In this example, the question is at which share of Zn replaced by Mg the lattice parameter c of Zn3HgTe2S2 (Cm) reaches 7.438 Å, within 0.007 Å. To answer it, we run calculations with PBEsol in VASP 6.6.1. You cannot pick any value you like here. Runs are possible at 0, 16.7, 66.7, 83.3 and 100 %, and at no other settings.

The first calculation, at 100 %, gives 7.485 Å. Because we started at an extreme setting and the result was too high, there is only one direction left to go. Next comes 66.7 %, which gives 7.443 Å. This result is close enough to the target of 7.438 Å, and the search stops here after two runs.